### As2Se3 (single layer): adjusting share of Se replaced by S to obtain a required band gap

For As2Se3 (single layer), the question is which share of Se replaced by S yields a band gap of 2.26 eV, within 0.03 eV. The answer is sought through PBE calculations performed with GPAW 26.7.0. Results can be obtained at 0, 33.3, 50, 83.3 and 100 %. Intermediate or additional settings are not available.

At 33.3 %, the initial calculation yields 1.87 eV.

A second run is needed to find the direction, the first value being too low. It is made at 50 % and gives 1.96 eV.

Moving further in the same direction, the next run is made at 83.3 %, with the result 2.15 eV.

The change was in the right direction but insufficient. Continuing to 100 % yields 2.26 eV.

At 100 %, the result of 2.26 eV lies within the tolerance, and the search ends after four runs.